**Tuning the density of SiSn7 (P3m1) by biaxial strain in the (10-10) plane**

The question is at which biaxial strain in the (10-10) plane the density of SiSn7 (P3m1) reaches 5.483 g/cm³, within 0.006 g/cm³. I answer it with GFN1-xTB calculations in tblite 0.8.0. The protocol allows runs at -0.75, 0, +0.75 and +1.5 % and at no other settings.

The first run, at +1.5 %, gives 5.401 g/cm³.

The result so far is too low. Since stretching a crystal usually lowers its density, I move to 0 %, which gives 5.482 g/cm³.

The result lies within the tolerance. I end the search after two runs.